For Al (bcc), I want to know at which volume per atom the pressure equals 3.1 GPa to within 0.9 GPa. I run the unnamed code with RPBE at a series of settings to find out. For this question I am limited to the settings 15.2, 15.891, 16.116, 16.582, 17.964 and 19.346 Å³, and I cannot place runs between them.

I started at 15.891 Å³, which gives 6.5 GPa. The value so far was too high. Since a smaller volume means a higher pressure, I moved to 17.964 Å³, on the side this points to, and obtained -2.5 GPa. From a straight line through the two most recent points, the target should be near 16.67 Å³. Running at 16.582 Å³, the closest available setting, gives 2.8 GPa. This meets the target within the tolerance, so I concluded the search after three runs.